The question is at which biaxial strain in the (001) plane the density of Zr3N2O3 (Cmcm) reaches 4.999 g/cm³, within 0.010 g/cm³. Calculations with PBE in VASP answer it. Runs are possible only at the following settings: -1.2, 0, +1.2 and +2.4 %.

The first run is made at −1.2 %. It gives 5.075 g/cm³. Status: the value is too high. Known relation: stretching a crystal usually lowers its density. Next setting: 0 %. Result: 4.997 g/cm³.

The condition is fulfilled. No further runs are needed. Interpolating between the runs gives about −0.03 % for exactly 4.999 g/cm³.